# Biaxial strain in the (001) plane and the minimum optical phonon frequency of ScGaSiGeO7 (P1): locating a target value

Find the biaxial strain in the (001) plane for which the minimum optical phonon frequency of ScGaSiGeO7 (P1) equals 121.16 cm⁻¹, within 0.50 cm⁻¹. The calculations use PBEsol and run in the unnamed plane-wave code. The allowed settings are -3, -2, -1 and 0 %. We cannot run a calculation at any other setting.

The first setting is 0 %. The value there is 124.43 cm⁻¹. Step 2. The value from the first run is too high. That run used an end setting, so all remaining settings lie on one side of it. We take -2 % next. The result is 118.03 cm⁻¹. Draw a straight line through the last two results. It meets the target near -1.0 %. We run at -1 %, the closest setting. The result is 121.03 cm⁻¹. This meets the target of 121.16 cm⁻¹ within the tolerance. The search took three runs.